## Finding a crystal with a given band gap among crystals of space group C222_1

Using the unnamed code with PBEsol, we calculate the band gap of 11 crystals of space group C222_1 one at a time, until one reaches 1.946 eV within 0.080 eV. Below, each candidate is listed with its volume per atom from earlier calculations.

| candidate | volume per atom (Å³) |
|---|---|
| SiS2 | 23.49 |
| AlGaInAs3 | 24.45 |
| AlPO4 | 15.22 |
| NaLiGa2Se4 | 25.47 |
| AlIn2Sb3 | 32.63 |
| AlGa2AsP2 | 21.01 |
| Se2C | 20.19 |
| SiSe2 | 27.90 |
| GeSe2 | 29.67 |
| SnO2 | 22.59 |
| MgZnHgTe3 | 31.79 |

Earlier results for crystals of space group C222_1 show that those with a larger volume per atom mostly have a smaller band gap. This guides the choice of candidates.

For GeSe2, the first candidate, the result is 1.020 eV. With the result too low, we turn to NaLiGa2Se4, which has a smaller volume per atom (25.47 Å³). Result: 1.892 eV. This crystal is the one sought, so the search ends after two runs.